This section records a search among 9 crystals that contain oxygen for one with an effective electron mass of 0.25 mₑ, with a tolerance of 0.05 mₑ. Candidates are calculated one after another with PBEsol using VASP. The following table lists the minimum direct gap of the candidates, drawn from calculations carried out earlier.

```
candidate  structure  minimum direct gap (eV)
Al4Bi2O9        Pbam                     2.68
YSc2AlO6          R3                     4.46
Mg5CdO6         C2/m                     2.87
ZrGe2SnO8       P2/m                     1.25
Ca2H3NO6       P-62m                     3.31
ZnAl4CdO8         Cm                     1.98
Ba3HfGeO7       I4mm                     2.81
Ra2SrP2O8       R-3m                     5.42
Ba2TeSeO6         Pm                     3.11
```

The choice is guided by earlier results for crystals that contain oxygen: within that group, those with a larger minimum direct gap mostly show a larger effective electron mass.

Beginning with ZnAl4CdO8, the result is 0.34 mₑ. The result is above the target, which points to a crystal with a smaller minimum direct gap. ZrGe2SnO8, whose minimum direct gap is 1.25 eV, gives 0.28 mₑ. This is the crystal sought, as its value is close enough to 0.25 mₑ.